**How to screen crystals of space group C2/m for a target Young's modulus**

Here we look for a crystal with a Young's modulus of 163.87 GPa, within 6.00 GPa, among 12 crystals of space group C2/m. One candidate at a time is calculated with SevenNet-l3i5 using SevenNet 0.13.0.

Before we start, let's look at the volume per atom of each candidate, as found in earlier calculations.

| candidate | volume per atom (Å³) |
|---|---|
| BaCa5 | 45.30 |
| La4B2O5 | 14.53 |
| Mg2Cu3O5 | 9.96 |
| TaPb2BiS6 | 25.59 |
| AlInCu2O4 | 12.18 |
| HfTi4N5 | 10.06 |
| Y4AsClO4 | 18.22 |
| Mo6C5 | 11.28 |
| ZrHfCo2Ni2Si4 | 13.61 |
| LuYNi4Si4 | 14.76 |
| TaAsO | 20.22 |
| Na8NbGaO8 | 15.57 |

Earlier results for crystals of space group C2/m show that those with a larger volume per atom mostly have a lower Young's modulus. We can use this to guide the choice.

The first candidate is LuYNi4Si4, and its Young's modulus comes out as 153.05 GPa.

This is too low, so a crystal with a smaller volume per atom is taken next: La4B2O5, with 14.53 Å³. It gives 128.05 GPa.

The result for La4B2O5 moved away from the target, against the rule of thumb. So volume per atom is not all that counts, and the search continues. Because the result is too low, we choose HfTi4N5, whose volume per atom of 10.06 Å³ is smaller. Its result is 352.48 GPa.

A straight line through the last two results puts the target at a volume per atom of about 13.82 Å³. Among the crystals left, ZrHfCo2Ni2Si4 comes nearest (13.61 Å³), and it gives 158.99 GPa.

That value is close enough to the target of 163.87 GPa, and this crystal is the one the search was after. It took four runs.